This search looks for a crystal among 10 crystals that contain aluminium whose band gap comes to 0.8 eV, to within 0.1 eV. Each is calculated in turn with PBE in VASP 6.6.1. Mean atomic mass, already available, per candidate:

```
candidate            mean atomic mass (u)
ZnAlInO4 (Imma)                        39
AlCoCuAs (Pmn2_1)                      56
Al4As3P (Amm2)                         45
Sc3Al2GaN6 (C2/m)                      29
Al2GaAs3 (Cm)                          58
Al6Co2RhIr3 (P-3m1)                    80
GaAlAs2 (Pmc2_1)                       62
AlInAg2O4 (P1)                         53
Al4CuRu (I422)                         45
AlGaO3 (Cc)                            29
```

Among crystals that contain aluminium, earlier results link a higher mean atomic mass to a smaller band gap in most cases. The search uses this to pick the next candidate.

The first crystal calculated is ZnAlInO4, with a band gap of 2.0 eV.

Result too high. Next candidate Al2GaAs3, mean atomic mass 58 u, higher than before. Result 1.1 eV.

Linear estimate: mean atomic mass near 64 u. GaAlAs2, at 62 u, is nearest among those left and gives 0.8 eV.

Target met. This crystal ends the search after three runs.